**Finding the pressure that gives Pt (fcc) a chosen Drude plasma energy**

For Pt (fcc) we are looking for the pressure that gives a Drude plasma energy of 8.569 eV, with a tolerance of 0.010 eV. The calculations use PBE in Quantum ESPRESSO. Keep in mind that runs are possible only at 0, 1.5, 3 and 6 GPa, and at no other setting.

A first run at 3 GPa gives 8.622 eV. The result is too high, and we need a second point to know which way to move. At 1.5 GPa we get 8.568 eV. That is within the tolerance of the target, so the search ends here. Between the runs, we can interpolate: exactly 8.569 eV would come at about 1.53 GPa.